Among 11 crystals that contain thorium, a crystal with a formation energy of -1.63 eV/atom, to within 0.10 eV/atom, was sought. Candidates were calculated one after another with LDA, using the unnamed code.

Earlier calculations had already provided the mean nearest-neighbour distance for each candidate, as shown below.

| candidate | mean nearest-neighbour distance (Å) |
|---|---|
| ThRh3 (Cu3Au type) | 2.8563 |
| ThAu2 (P6/mmm) | 2.8782 |
| ThHfSi2O8 (I-4m2) | 1.7278 |
| ThPdSn (half-Heusler) | 2.8857 |
| Th2ZnN3 (Immm) | 2.1950 |
| ThSiO4 (I4_1/amd) | 1.7501 |
| ThNi2 (P6/mmm) | 2.5322 |
| ThCu2 (P6/mmm) | 2.6510 |
| ThPt3 (Cu3Au type) | 2.9371 |
| Th2FeN3 (Immm) | 2.0913 |
| Th2CoN3 (Immm) | 2.0922 |

For crystals that contain thorium, previous results indicated that the mean nearest-neighbour distance and the formation energy mostly rose together, those with a larger mean nearest-neighbour distance having a higher formation energy. This informed the selection. For ThPdSn, the first candidate, the calculated formation energy was -0.90 eV/atom. To lower the result, a candidate with a smaller mean nearest-neighbour distance was selected, namely ThCu2 (2.6510 Å). It gave -0.17 eV/atom. The outcome for ThCu2 did not follow the rule of thumb, showing that the mean nearest-neighbour distance was only a partial guide, and the search continued. Being too high, the result led to the choice of Th2CoN3, a crystal with a smaller mean nearest-neighbour distance of 2.0922 Å, which yielded -1.59 eV/atom. This crystal matched the target of -1.63 eV/atom, and the search ended after three runs.